This section determines, by PBEsol calculations in VASP 6.6.1, the share of Ga replaced by Sc for which the mean nearest-neighbour distance of Ga2O3 (R-3) is 1.9412 Å, within 0.0030 Å. Runs are restricted to the settings 0, 25, 50, 75 and 100 %.

The first run, at 75 %, gives 1.9943 Å. The result exceeds the target, but one run does not indicate the direction of change. A second run at 100 % gives 2.0548 Å. The straight line through the two most recent points crosses the target at about 53 %. A run at 50 %, the nearest available setting, gives 1.9489 Å. The last step went the right way but not far enough, so the next run is made further on, at 25 %. It gives 1.9353 Å. No available setting met the tolerance. The target of 1.9412 Å lies between the results for the neighbouring settings 25 % and 50 %, but neither falls within the tolerance. The closer of the two is 25 %, with 1.9353 Å. Linear interpolation between the two results places the target at about 36 %.